A wanted Young's modulus for V (bcc) by adjusting the share of V replaced by W

The aim is the share of V replaced by W at which V (bcc) has a Young's modulus of 293.5 GPa, to within 10.0 GPa. Calculations use PET-OMAD-S in UPET. The available settings are 25, 50, 75 and 100 %. No other setting can be run.

Starting at 100 %, the result is 314.4 GPa. The first run used the setting at one end of the range, and its result was too high. Only settings on one side remain, so the next run used 50 %, which gave 169.1 GPa. The target lies between the results at 50 % and 100 %, so 75 % comes next. It gives 265.5 GPa. No available setting meets the tolerance. The target of 293.5 GPa falls between the results of the adjacent settings 75 % and 100 %, with 100 % the closer at 314.4 GPa. By linear interpolation the target would be reached at about 89 %.

The following table gathers these runs in the order in which they were made.

```
share replaced (%)	Young's modulus (GPa)
100	314.4
50	169.1
75	265.5
```